The biaxial strain in the (11-20) plane required for a chosen density in Al2Ga3InN6 (R3)

The problem is to find the biaxial strain in the (11-20) plane at which the density of Al2Ga3InN6 (R3) reaches 5.56 g/cm³, within 0.01 g/cm³. Calculations with PET-OMat-S in UPET are used to answer it. Only the settings -3, -2, -1 and 0 % may be used for runs. Intermediate values are not accessible.

A first calculation at -2 % gives a value of 5.48 g/cm³.
As the value found so far is too low and stretching a crystal usually lowers its density, the search continues with -3 %. The result at this setting is 5.56 g/cm³.
This meets the target: at -3 % the value is 5.56 g/cm³, which agrees with 5.56 g/cm³ within the tolerance. In all, two runs were needed.